Using rigid-ion Morse in LAMMPS 22 Jul 2025, we will search for the pressure at which the mean nearest-neighbour distance of Mg2SiO4 (spinel) comes to 1.7625 Å, allowing a deviation of 0.0009 Å. You cannot pick any value you like here. Runs are possible at 0, 2.5, 5 and 7.5 GPa, and at no other settings.

Starting at 0 GPa, the result is 1.7692 Å. So far the value is too high. Since pressure usually brings the atoms closer together, the next setting should lie on the side this points to, so we try 5 GPa. It gives 1.7571 Å.

A straight line through the last two runs reaches the target at about 2.8 GPa. The nearest available setting is 2.5 GPa, which gives 1.7630 Å. The run at 2.5 GPa gives 1.7630 Å, close enough to 1.7625 Å. We can stop here after three runs.